Which share of Be replaced by Mg gives Be5CdTe6 (P31m) a lattice parameter a of 8.003 Å? We accept any result within 0.040 Å. To find out, we run optPBE-vdW calculations in VASP. Only the following settings can be chosen for a run: 0, 20, 60, 80 and 100 %.

Let us start with 0 %. The result is 7.136 Å. A result that is too low at the outermost setting leaves only one direction open. The subsequent run therefore used 60 %, for which the value was 7.618 Å. The last step went the right way. It did not go far enough. So we continue to 100 %, which gives 7.994 Å. The result is close enough to the target of 8.003 Å. We can stop the search now.